The aim was to find which of 14 tin-doped crystals had a substitution energy of 2.37 eV, within 0.09 eV. The substitution energy was calculated with MACE-MPA-0 in MACE 0.3.16 for one candidate at a time. The following table records the change in volume per atom of the candidates, taken from calculations made earlier.

```
candidate   crystal structure                      defect  change in volume (%)
Si                    diamond  Sn-doped, cell of 54 atoms                 1.279
In2Ge2O7                Fd-3m  Sn-doped, cell of 44 atoms                 0.162
Ga2InSb2As              I-4m2  Sn-doped, cell of 30 atoms                 0.162
Cr2Al                  I4/mmm  Sn-doped, cell of 27 atoms                 1.470
Ge3N4                   I-43d  Sn-doped, cell of 28 atoms                 2.483
Sc3InN4                I4/mmm  Sn-doped, cell of 32 atoms                -0.407
ScBAs2                     Cm  Sn-doped, cell of 36 atoms                 1.232
Al4C3                    R-3m  Sn-doped, cell of 28 atoms                 2.888
Nb2GaC               P6_3/mmc  Sn-doped, cell of 32 atoms                 1.125
LiGaTe2                   R3m  Sn-doped, cell of 28 atoms                 2.494
WSiGe                    I4mm  Sn-doped, cell of 27 atoms                 1.646
Zr2Rh2BiSb                R3m  Sn-doped, cell of 24 atoms                -0.541
CaCdBiF                P4/nmm  Sn-doped, cell of 32 atoms                -0.157
GaInCu2O4               P-3m1  Sn-doped, cell of 32 atoms                 1.948
```

Earlier results for tin-doped crystals showed that those with a larger change in volume per atom mostly had a higher substitution energy, and this guided the choice of candidates.

For Sn-doped WSiGe, the first candidate, the calculated substitution energy was 1.34 eV. Being too low, the result led to the choice of Sn-doped Al4C3, a crystal with a larger change in volume per atom of 2.888 %, which yielded 2.32 eV. The crystal was therefore the one sought, and the search concluded.